Calculations with SevenNet-l3i5+D3(BJ) in SevenNet, one candidate at a time, are used to find which of 10 crystals that contain hafnium has a bulk modulus of 196 GPa, within 7 GPa.

From earlier calculations we already know the formation energy of every candidate. These values are collected in the following table.

<table>
<tr><th>candidate</th><th>structure</th><th>formation energy (eV/atom)</th></tr>
<tr><td>ZrHfTiSnO8</td><td>C222</td><td>-2.8841</td></tr>
<tr><td>HfZn2SnO6</td><td>R3</td><td>-2.1481</td></tr>
<tr><td>ZrHfGe2O8</td><td>I-4</td><td>-2.6362</td></tr>
<tr><td>Ba2HfTiSe6</td><td>Fm-3m</td><td>-1.5339</td></tr>
<tr><td>HfSn4Se10</td><td>P-3m1</td><td>-0.5654</td></tr>
<tr><td>ZrHfCl4F4</td><td>P2</td><td>-2.7705</td></tr>
<tr><td>Zr3HfO8</td><td>Immm</td><td>-3.3955</td></tr>
<tr><td>HfSi2PbN4O2</td><td>P1</td><td>-1.1583</td></tr>
<tr><td>HfTiSi2N4O2</td><td>P1</td><td>-1.8323</td></tr>
<tr><td>ZrHfSiGeO8</td><td>I-4m2</td><td>-2.9044</td></tr>
</table>

For crystals that contain hafnium, earlier results suggest that the bulk modulus tends to be lower when the formation energy is higher. We let this guide the search. Our first choice is ZrHfSiGeO8, which gives 212 GPa. Since the value is too high, we look for a higher formation energy. ZrHfCl4F4, at -2.7705 eV/atom, gives 10 GPa. This is too low, so we turn to a crystal with a lower formation energy: ZrHfTiSnO8, with -2.8841 eV/atom. It gives 175 GPa. After three runs, the search ends without finding the crystal. The rule we followed and the values already computed point to a formation energy somewhere between -2.9044 eV/atom and -2.8841 eV/atom. None of the remaining candidates lies in that window. Of all the results, that of ZrHfSiGeO8 came closest, at 212 GPa.